Finding the biaxial strain in the (001) plane that gives Ge2SnTe2Se (Imm2) a chosen mean nearest-neighbour distance

The question is which biaxial strain in the (001) plane brings the mean nearest-neighbour distance of Ge2SnTe2Se (Imm2) to 2.858 Å, within 0.001 Å. Runs with PBE in VASP are used to find it. The calculations are available only at the following settings: 0, +1.2, +2.4 and +3.6 %.

Starting at 0 %, the calculation returns 2.830 Å. The value obtained so far was too low. It is known that stretching a crystal usually moves its atoms apart. The next run therefore used +1.2 %, on the side this points to. It gave 2.839 Å.

A linear estimate from the last two results points to about +3.7 %. The run at +3.6 %, the closest available setting, gives 2.858 Å. This result lies within the tolerance, so the search ends here.

The table below lists every run described above, in the order in which it was made.

```
strain (%)  mean nearest-neighbour distance (Å)
0                                         2.830
1.2                                       2.839
3.6                                       2.858
```